Finding the share of W replaced by Mo at which HfWN2 (P-6m2) reaches a target density of states near the Fermi level

Target: a density of states near the Fermi level of 0.30 states/eV per atom for HfWN2 (P-6m2), within 0.02 states/eV per atom. Setting to vary: share of W replaced by Mo. Each value is calculated with r2SCAN in VASP. The setting is limited to a fixed set. It can take 0, 33.3, 66.7 and 100 %, and nothing in between.

Starting at 33.3 % gives 0.33 states/eV per atom. The result lies above the target. To see which way to move, we run at 0 %. The value there is 0.24 states/eV per atom. No setting meets the target. 0 % and 33.3 % are neighbours, and 0.30 states/eV per atom lies between their results. Neither result is within the tolerance. The closest is 33.3 %, with 0.33 states/eV per atom. A straight line between the two results reaches 0.30 states/eV per atom at about 22 %.